At which biaxial strain in the (0001) plane does the band gap of PtSnS4 (P-3m1) reach 0.457 eV, within 0.020 eV? This is answered by calculations with PBE+D3(BJ) in VASP. The setting can take only the values 0, +0.75, +1.5 and +2.25 %, and each run uses one of these.

A first calculation at +0.75 % gives 0.503 eV. This is too high. One run does not show which direction to take, so a second run is made at +2.25 %, giving 0.339 eV. From a linear estimate based on the last two runs, the target should be reached at roughly +1.17 %. The nearest available setting is +1.5 %, so the next run is made there. It gives 0.419 eV. The target of 0.457 eV falls between the results of two adjacent settings, +0.75 % and +1.5 %. Both miss the tolerance. The nearer result belongs to +1.5 % and is 0.419 eV. On a straight line between the two results, the target is reached at about +1.16 %.